We want to find, among 10 crystals that contain sulfur, one with a band gap of 1.05 eV, give or take 0.04 eV. I calculate the band gap with PBE+D3 in Quantum ESPRESSO for one candidate after the other. The crystal structures were relaxed beforehand with a different method, PBE+D3(BJ). The table below gives the known mean atomic mass of each candidate.

| candidate | structure | mean atomic mass (u) |
|---|---|---|
| Li2Be2CS | P4mm | 13 |
| Ga2SeS | P-6m2 | 63 |
| Bi2TeSeS | R3m | 131 |
| GaBiCS | R3m | 81 |
| HgS | P3_221 | 116 |
| TeS2 | C2 | 64 |
| Hg3SeS2 | C2 | 124 |
| Sn2SeS3 | P3m1 | 69 |
| In2TeSeS | R3m | 94 |
| BiSbTe2S | R3m | 124 |

What helps here is that, for crystals that contain sulfur, earlier results show a higher mean atomic mass mostly going with a smaller band gap. I picked candidates on that basis.

1. Starting with TeS2, the result was 0.94 eV.
2. The value is too low, so the next choice was Ga2SeS, whose mean atomic mass is lower at 63 u. It came out at 1.03 eV.

Since that is close enough to 1.05 eV, this crystal is the one the search was meant to find, and the search ends after two runs.